This memo tracks a search through 13 crystals that contain strontium for a formation energy of -3.013 eV/atom, within 0.090 eV/atom. Each candidate is run separately with PBE in Quantum ESPRESSO 7.5. The volume per atom for each candidate is already known from earlier calculations:

```json
[
  {"candidate": "K2Sr8Si3S5 (Fmm2)", "volume per atom (Å³)": 30.43},
  {"candidate": "SrSnO3 (Pnma)", "volume per atom (Å³)": 13.74},
  {"candidate": "Sr4Zr2SnPbO12 (P4/m)", "volume per atom (Å³)": 14.32},
  {"candidate": "SrMgCl4 (P4/mmm)", "volume per atom (Å³)": 25.27},
  {"candidate": "SrPd2As2 (I4/mmm)", "volume per atom (Å³)": 20.51},
  {"candidate": "Sr4Nb2O9 (P-3m1)", "volume per atom (Å³)": 15.72},
  {"candidate": "SrCuBiSe3 (Cmcm)", "volume per atom (Å³)": 25.77},
  {"candidate": "Sr2HfTiO6 (P4mm)", "volume per atom (Å³)": 13.41},
  {"candidate": "Sr6AlGaN6 (P-6)", "volume per atom (Å³)": 19.49},
  {"candidate": "SrZrTiPbO6 (Pm)", "volume per atom (Å³)": 13.97},
  {"candidate": "SrLi3InTe4 (P-43m)", "volume per atom (Å³)": 34.50},
  {"candidate": "KSrBr3 (P4/mbm)", "volume per atom (Å³)": 39.81},
  {"candidate": "Sr2ZrNbO6 (I4/m)", "volume per atom (Å³)": 13.76}
]
```

Earlier results for crystals that contain strontium show that a larger volume per atom mostly goes with a higher formation energy. We use that to guide the choice. The first candidate is SrLi3InTe4, and its formation energy comes out at -0.757 eV/atom. The result is above target, so a smaller volume per atom is called for. Sr2ZrNbO6 has 13.76 Å³ and comes out at -3.042 eV/atom. This crystal fits the requirement, which wraps up the search after two runs.